Which of 12 crystals of space group P-6m2 that contain oxygen has a volume per atom of 17.6 Å³, within 0.5 Å³? The volume per atom is calculated with PBE in VASP, one candidate at a time. Known mean atomic masses of the candidates:

```
candidate	mean atomic mass (u)
MgNb2O4	39
KHfO2	62
SrHfO	94
La2HfO2	98
CuSnO	66
Al2O3	20
Ti5N2O3	32
Sn3TeO2	86
LiHf4O3	96
Zn2PtO3	62
ZnInO	65
Ta2Bi2O	159
```

For crystals of space group P-6m2 that contain oxygen, earlier results indicate that a higher mean atomic mass mostly goes with a larger volume per atom. The search uses this relation.

We start with SrHfO, which gives 25.8 Å³. The last value is too high. Choosing a lower mean atomic mass leads to MgNb2O4, with a mean atomic mass of 39 u, which gives 12.9 Å³. This is too low, so a crystal with a higher mean atomic mass is taken next: ZnInO, with 65 u. It gives 17.8 Å³. In total three runs were needed, and the crystal found is ZnInO, with 17.8 Å³.